This section finds the strain along [001] under uniaxial stress that gives Ti3W4 (Fmmm) a density of 12.780 g/cm³. The tolerance is 0.008 g/cm³. PBE calculations in VASP 6.6.1 are used. The available settings are -1.6, -0.8, 0, +0.8 and +1.6 %. No other settings can be run.

A first calculation at +0.8 % yields 12.691 g/cm³. So far the value is too low. We know that stretching a crystal usually lowers its density. The search therefore moves to -0.8 % and obtains 12.764 g/cm³. That moved toward the target but fell short. At -1.6 %, further on, the result is 12.802 g/cm³. Between -1.6 % and -0.8 % there is no further setting to try. Their results enclose 12.780 g/cm³, yet neither is within the tolerance. The closer one is -0.8 %, at 12.764 g/cm³. A linear estimate places the target near -1.14 %.